One candidate at a time, MACE-MPA-0+D3(BJ) calculations in MACE 0.3.16 give the formation energy of 12 crystals that contain tungsten, until one reaches -0.534 eV/atom within 0.020 eV/atom. Known from earlier work, the volume per atom of each candidate is shown below.

```
candidate        volume per atom (Å³)
W4SeS7 (Cm)                    18.157
W3Se5S (Cm)                    20.029
WMoTeSe3 (C2/m)                21.599
W2TeSe3 (C2/m)                 21.826
W2MoS6 (Cm)                    17.607
W2SeS3 (P-6m2)                 18.544
W2MoSi6 (C222)                 13.104
WMo3S8 (Pmm2)                  17.863
WMo3TeS7 (P3m1)                18.441
WMoSe4 (P-6m2)                 20.480
WMo3Se4S4 (R3m)                18.730
WMo3Se4S4 (Cm)                 19.031
```

Earlier results for crystals that contain tungsten show that those with a larger volume per atom mostly have a higher formation energy. This guides the choice among the candidates.

Starting with W4SeS7, we obtain a formation energy of -0.906 eV/atom.

The result is below the target. We turn to WMoTeSe3, whose volume per atom is larger at 21.599 Å³, and obtain -0.529 eV/atom.

This crystal is therefore the one sought, and the search ends after two runs.